# Matching a target refractive index among crystals that contain yttrium

Which of 16 crystals that contain yttrium has a refractive index of 1.936, within 0.040? The refractive index is calculated for one candidate at a time, with r2SCAN in the unnamed plane-wave code. The table lists the minimum direct gap of each candidate, taken from earlier calculations.

| candidate | minimum direct gap (eV) |
|---|---|
| YAuO2 (P6_3/mmc) | 3.1 |
| YScO3 (Cm) | 4.4 |
| Y2S3 (P-3m1) | 2.5 |
| YSc2InN4 (R3m) | 1.9 |
| Y2Ti2O7 (Fd-3m) | 3.3 |
| Y2Sc2Ga2InN7 (Imm2) | 1.6 |
| YAlO3 (R-3c) | 5.7 |
| YSc4InN6 (Cm) | 1.3 |
| Y2O3 (P-3m1) | 5.2 |
| YTaO4 (Cmc2_1) | 4.4 |
| LaYAl2O6 (Imm2) | 4.7 |
| Y2InCu3O6 (C2/m) | 2.2 |
| LuYV2O8 (I-4) | 3.1 |
| YScIn2N4 (R-3m) | 2.4 |
| YSc3GaN5 (R3m) | 1.6 |
| YAlO3 (Pnma) | 6.3 |

Earlier results indicate that, for crystals that contain yttrium, the refractive index is mostly lower where the minimum direct gap is larger. The choice of candidates follows this pattern. The search begins with Y2S3. Its refractive index is 2.511. The result lies above the target. The next candidate therefore has a larger minimum direct gap: LaYAl2O6, at 4.7 eV, which gives 2.037. A linear estimate from the last two results places the target near a minimum direct gap of 5.2 eV. The closest remaining candidate is Y2O3 (5.2 eV), which yields 2.028. To bring the value down, the search moves to a larger minimum direct gap. With 5.7 eV, YAlO3 (R-3c) is chosen, and it gives 1.987. Next comes YAlO3 (Pnma), whose minimum direct gap of 6.3 eV is closest to the linear estimate of 6.3 eV. Its result is 1.961. With this result, the search has found its crystal after five runs.